# Setting the density of Fe2NiPt (Pmmm) by adjusting the biaxial strain in the (001) plane

Here I determine the biaxial strain in the (001) plane at which Fe2NiPt (Pmmm) reaches a density of 12.406 g/cm³, within 0.020 g/cm³, by calculation with EAM in LAMMPS 22 Jul 2025. I can only carry out calculations at 0, +1, +2 and +3 % and at no other setting.

At +2 % I obtain 12.559 g/cm³.
With the value too high, I use the fact that stretching a crystal usually lowers its density and pick +3 % next. This gives 12.412 g/cm³.
I am now within the tolerance of the target and stop after two runs.